Task: set the pressure so that the mean nearest-neighbour distance of BaCaZr2O6 (P4/mmm) is 2.199 Å, within 0.002 Å. Method: PBE. Program: VASP 6.6.1. Calculations can be done at 0, 3, 6 and 12 GPa and at no other setting.

First run at 0 GPa. Result: 2.250 Å. The value so far is too high. Since pressure usually brings the atoms closer together, the next setting is 3 GPa. It gives 2.236 Å. A linear estimate from the last two runs gives about 10.9 GPa. The run is made at 12 GPa, the nearest setting. Result: 2.200 Å. This lies within the tolerance. The search is complete after three runs.

Each run described above appears in the table, in the order in which it was made.

| pressure (GPa) | mean nearest-neighbour distance (Å) |
|---|---|
| 0 | 2.250 |
| 3 | 2.236 |
| 12 | 2.200 |